**Searching among crystals that contain strontium for a crystal with a chosen transverse speed of sound**

This search looks among 9 crystals that contain strontium for a transverse speed of sound of 5.09 km/s within 0.05 km/s. Each candidate is calculated in turn with MACE-MPA-0 in MACE.

Each candidate comes with a known mean atomic mass, listed here.

```
candidate	mean atomic mass (u)
BaSrLaRuO6 (R3)	56
SrB6 (Pm-3m)	22
Sr3SO2 (P-3m1)	54
Sr2HfSnO6 (P4/m)	57
SrTi2PbO6 (Cmcm)	49
SrO2 (I4/mmm)	40
BaSrNb2O6 (Fm-3m)	51
Sr2ScRuO6 (Fm-3m)	42
Sr2ScMnO5F (Pmmm)	37
```

For crystals that contain strontium, earlier results indicate that transverse speed of sound mostly falls where mean atomic mass is higher. The search uses this to pick candidates. A first calculation on BaSrLaRuO6 yields 2.60 km/s. Since the result is too low, Sr2ScMnO5F is chosen next for its lower mean atomic mass of 37 u, and it gives 4.18 km/s. Next, SrB6 is chosen, since its mean atomic mass of 22 u lies nearest to the 26 u given by a straight line through the last two results. It gives 5.12 km/s. Here the result is within the tolerance around the target 5.09 km/s, so this is the crystal sought.